**On the biaxial strain in the (001) plane required for a given in-plane stress of WO3 (ReO3 type)**

This section seeks the biaxial strain in the (001) plane that brings the in-plane stress of WO3 (ReO3 type) to −9.9 GPa within 0.9 GPa, using a series of BLYP calculations in SIESTA 5.4.2. The set of settings at which calculations were possible is limited to -1.5, -0.75, +0.75 and +1.5 %.

Calculated at +1.5 %, the value is 8.4 GPa.

The value obtained so far is too high. Since more stretching needs more tensile stress, the next run uses +0.75 %, which gives 4.4 GPa.

A linear estimate from the last two runs places the target near −1.93 %. The closest setting that can be used is −1.5 %, and there the value is −10.0 GPa.

This value meets the target of −9.9 GPa within the tolerance, so no further runs are required.

The runs described above are collected in the following table, in the order in which they were carried out.

```
strain (%)	in-plane stress (GPa)
1.5	8.4
0.75	4.4
-1.5	-10.0
```